# Matching a required electron affinity among films that contain cadmium

Among 11 films that contain cadmium, one with an electron affinity of 4.071 eV to within 0.060 eV is sought. Each candidate in turn is calculated with LDA in CP2K. The mean nearest-neighbour distance of every candidate is known from previous calculations and is collected in the following table.

\begin{tabular}{lrrr}
\hline
candidate & crystal structure & film & mean nearest-neighbour distance (Å) \\
\hline
Cd2TeSe(11-20) & P3m1 & 4.5 Å & 2.599 \\
CdZnS2(11-20) & R3m & 5.9 Å & 2.330 \\
CdSiN2(010) & Pna2\_1 & 16.7 Å & 1.838 \\
CdGeAs2(110) & I-42d & 4.2 Å & 2.395 \\
CdPbSeS(11-20) & R3m & 8.0 Å & 2.590 \\
ZnCdTe2(11-20) & P3m1 & 8.8 Å & 2.623 \\
Zn5Cd3Sn2O10(11-20) & – & 8 Å, Sn at the surface & 1.970 \\
Cd2HgTe2Se(11-20) & P3m1 & 9.0 Å & 2.676 \\
CdCl2(001) & Pnnm & 9.7 Å & 2.522 \\
CdSnAs2(11-20) & R-3m & 4.0 Å & 2.510 \\
CdGeO3(11-20) & R-3c & 5.3 Å & 1.897 \\
\hline
\end{tabular}

The choice of candidates rests on earlier results for films that contain cadmium: in these, a larger mean nearest-neighbour distance usually comes with a smaller electron affinity.

CdGeAs2(110) is taken first, with a result of 4.387 eV.

To bring the value down, a crystal with a larger mean nearest-neighbour distance is needed. CdPbSeS(11-20), with 2.590 Å, gives 3.684 eV.

A straight line through the last two results puts the target at a mean nearest-neighbour distance of about 2.483 Å. Among the crystals left, CdSnAs2(11-20) comes nearest, with 2.510 Å, and it gives 4.062 eV.

With this result the search is complete after three runs, and this crystal is the one sought.